Question: at which pressure does MgZnSe2 (R3m) reach a density of 4.597 g/cm³, to within 0.020 g/cm³? The answer comes from PBEsol+D3(BJ) calculations run in GPAW. The available runs cover 0, 1.5, 3, 4.5 and 6 GPa, and nothing in between or beyond.

Starting at 0 GPa, we get 4.386 g/cm³.

So far the result is too low. We know that pressure raises the density, so the search moves to 3 GPa. That run gives 4.590 g/cm³. This lands within the tolerance around the target of 4.597 g/cm³, so no further runs are needed.